Transverse strain of LaN (rock salt) as a function of strain along [001] under uniaxial stress

Which strain along [001] under uniaxial stress brings the transverse strain of LaN (rock salt) to −0.29 %? We accept results within 0.07 %. Each run is done with VASP at the PBEsol level. Only the settings -2.4, -1.2, +1.2 and +2.4 % are available for runs.

The search begins at −1.2 %, with a result of 0.36 %. The search stands at a value that is too high. It is known that a crystal that is stretched in one direction usually shrinks across it. Following that, the next setting is +2.4 %. It gives −0.61 %. A linear estimate from the last two points puts the target near +1.2 %. We run +1.2 %, the closest setting. It gives −0.33 %. The result falls within the tolerance. The search is done, with three runs in total.